Among 8 crystals of space group R3 that contain oxygen, one with a maximum atomic spin moment of 3.491 μB is sought. The tolerance is 0.100 μB. Candidates are calculated one after the other with PBE in the unnamed plane-wave code. For each candidate, the density of states near the Fermi level is known from previous calculations. The table collects these values.

| candidate | DOS within 0.2 eV of the Fermi level (states/eV per atom) |
|---|---|
| VAl2BiO6 | 0.54 |
| Al2RuBiO6 | 0.45 |
| FeRuBi2O6 | 0.69 |
| TiFe2BiO6 | 0.74 |
| Fe2RuSbO6 | 0.54 |
| TiRu2BiO6 | 0.52 |
| TiAl2BiO6 | 0.51 |
| Fe2RuBiO6 | 0.52 |

Earlier results for crystals of space group R3 that contain oxygen show a trend. Those with a higher density of states near the Fermi level mostly have a larger maximum atomic spin moment. This guides the choice. The rule applies only to crystals of space group R3 that contain oxygen.

The first candidate is Fe2RuBiO6. Its maximum atomic spin moment comes out at 3.385 μB. This lies below the target. The search moves to a higher density of states near the Fermi level. The candidate is VAl2BiO6 (0.54 states/eV per atom), and it gives 1.522 μB. The value for VAl2BiO6 lies further off than before. Other things besides the density of states near the Fermi level matter. The search proceeds. To bring the value up, we move to a higher density of states near the Fermi level and take FeRuBi2O6, at 0.69 states/eV per atom. The calculation gives 3.454 μB. The match is found. The search ends here, after three runs.